**Tuning the Poisson's ratio of PbF2 (fluorite) through the share of Pb replaced by Sr**

For PbF2 (fluorite), the Poisson's ratio is to be brought to 0.331, within 0.003, by varying the share of Pb replaced by Sr. Calculations with PBEsol in VASP supply the values. No setting other than 0, 25, 50, 75 and 100 % is available for a run.

The search begins at 0 %, which gives 0.359. A value too high at the extreme setting leaves settings on one side only. Of these, 25 % comes next. Its result is 0.345. The last two runs, joined by a straight line, meet the target near 50 %. Of the available settings, 50 % is closest. It gives 0.331. The target was 0.331. This result is within the tolerance, so no further run is needed.